We have 14 crystals that contain selenium and want the one whose formation energy is -0.414 eV/atom, give or take 0.030 eV/atom. Using PBE+D3(BJ) in GPAW, we compute the formation energy candidate by candidate. We start from known values. Earlier calculations give the following volumes per atom:

```
candidate     structure  volume per atom (Å³)
Zr3V2Se8S2         P3m1                  21.5
ZrWTeSe3           P3m1                  22.5
Al4Se3S3           P2/m                  19.8
ZrW3Se5S3          P3m1                  19.8
TaSnSe2S2            Pm                  23.0
TaSe2            P6_3mc                  21.0
WMo3Se2S6          Pmm2                  17.9
Mo4TeSeS6          P3m1                  18.3
Ga8Te3Se3S2          Pm                  25.9
CdSbSe3            C2/m                  27.0
Bi3SbTe3Se3          Pm                  30.2
Ga5In3Te3Se5       P3m1                  28.2
Hf3TeSe5             Cm                  25.1
TiWSe2S2          P-6m2                  19.0
```

For crystals that contain selenium, earlier results suggest a simple rule: a larger volume per atom mostly means a higher formation energy. We follow it here. The first candidate, WMo3Se2S6, comes out at -0.920 eV/atom. Since the result is below the target, we pick TaSnSe2S2, with a larger volume per atom of 23.0 Å³. Result: -0.677 eV/atom. A straight line through the last two results puts the target at a volume per atom of about 28.5 Å³. Of those left, Ga5In3Te3Se5 comes nearest (28.2 Å³), and it gives -0.403 eV/atom. This crystal meets the target, and we stop after three runs.